What pressure gives LiO (P6_3/mmc) a lattice parameter a of 3.1006 Å, within 0.0030 Å? PBEsol calculations in VASP provide the answer. The choice is limited to 0, 1.5, 3, 4.5 and 6 GPa, since runs are possible only there.

The first result, at 0 GPa, is 3.1252 Å.
So far the result is too high, and pressure usually shortens the lattice parameters. The search therefore continues with 3 GPa, giving 3.0909 Å.
A linear estimate from the last two runs puts the target near 2.2 GPa. The closest available setting is 1.5 GPa, which gives 3.1075 Å.
The search ends without a match. Settings 1.5 GPa and 3 GPa are neighbours whose results enclose 3.1006 Å, yet both miss the tolerance. The best available is 1.5 GPa (3.1075 Å), and interpolating between the two gives about 2.1 GPa.

For reference, the runs are listed below in the order they were made.

```
pressure (GPa),a (Å)
0,3.1252
3,3.0909
1.5,3.1075
```